The aim of this numerical experiment is to find the strain along [0001] under uniaxial stress at which the maximum zone-centre phonon frequency without LO shift of MnZnSO (P3m1) reaches 432 cm⁻¹, within 1 cm⁻¹, using PBE calculations in GPAW. Only the settings -2.25, -1.5, -0.75 and 0 % are admissible in the runs, which means that the search proceeds over these values alone.

A first calculation at 0 % gives a value of 424 cm⁻¹.

With the first run placed at the outermost setting and its result below the target, every remaining candidate lies on one side. The next step is -1.5 %, and it gives 432 cm⁻¹.

This lies within the tolerance around the target of 432 cm⁻¹, so the search ends here after two runs.